Which of 11 crystals of space group Cmmm has a Fermi velocity of 4.800 ×10⁵ m/s, within 0.100 ×10⁵ m/s? We calculate the Fermi velocity one candidate at a time with r2SCAN+rVV10 in VASP.

Earlier calculations give the following values of mean nearest-neighbour distance for the candidates:

| candidate | mean nearest-neighbour distance (Å) |
|---|---|
| ZrHf | 3.085 |
| NbAg | 2.712 |
| TiMo | 2.658 |
| TaSi | 2.582 |
| Nb3Cu | 2.709 |
| Nb3Pd | 2.776 |
| AgW3 | 2.710 |
| NbSi | 2.593 |
| Nb3Au | 2.805 |
| AlW | 2.689 |
| ZrSi | 2.727 |

Earlier results for crystals of space group Cmmm show that those with a larger mean nearest-neighbour distance mostly have a lower Fermi velocity. We use this to guide the choice.

For NbAg, the first crystal calculated, the Fermi velocity is 5.659 ×10⁵ m/s. The last value is too high. A larger mean nearest-neighbour distance points to Nb3Pd, at 2.776 Å, which gives 4.794 ×10⁵ m/s. The result is close enough to 4.800 ×10⁵ m/s, so we have found the crystal we were after.